Matching a target elastic constant C11 among crystals of space group P3m1

Among 9 crystals of space group P3m1, which one comes to an elastic constant C11 of 89 GPa, within 10 GPa? To find out, PET-OMat-S calculations are run in UPET 0.3.1, one crystal at a time. For each candidate, the volume per atom is already available from earlier work. The table lists them.

```
candidate,volume per atom (Å³)
ZnPbTeSe,34.89
RuWN2,11.54
TaNbC,14.13
Al6Sb3As2P,26.29
Ta3Mo3Si2C4,12.45
Hf8Al2C3N3,14.23
MgPbTeSe,37.56
ZrHfMoN3,11.32
TiWC2,11.84
```

For crystals of space group P3m1, earlier results suggest that volume per atom and elastic constant C11 move in opposite directions: a larger volume per atom usually means a lower elastic constant C11. This is how the candidates are chosen.

1. First calculated: Hf8Al2C3N3, giving 345 GPa.
2. Too high, so a larger volume per atom is wanted next. Al6Sb3As2P, with 26.29 Å³, gives 103 GPa.
3. That is above the target, so the next candidate has a larger volume per atom: ZnPbTeSe, at 34.89 Å³. It gives 46 GPa.

No crystal was found. Over three runs, the results narrowed the expected volume per atom to the range from 26.29 Å³ to 34.89 Å³, and the rule used for the search points to the same range. None of the remaining candidates has a volume per atom there. Al6Sb3As2P came closest, with 103 GPa.